# Exercise: the thickness of a film with (11-20) faces that gives ZrTiVN3 (P3m1) a chosen work function

Problem: for ZrTiVN3 (P3m1), which thickness of a film with (11-20) faces brings the work function to 2.838 eV within 0.010 eV? Each trial is a PBE calculation in SIESTA. All crystal structures had first been relaxed with PBEsol. Runs are possible only at 4.6, 6.1, 7.6 and 9.1 Å.

We begin at 9.1 Å and obtain 2.712 eV. Since the first run sat at the end of the range and came out too low, the search can move in one direction only. Step: 6.1 Å, giving 2.834 eV. This lies within the tolerance, so the search ends after two runs.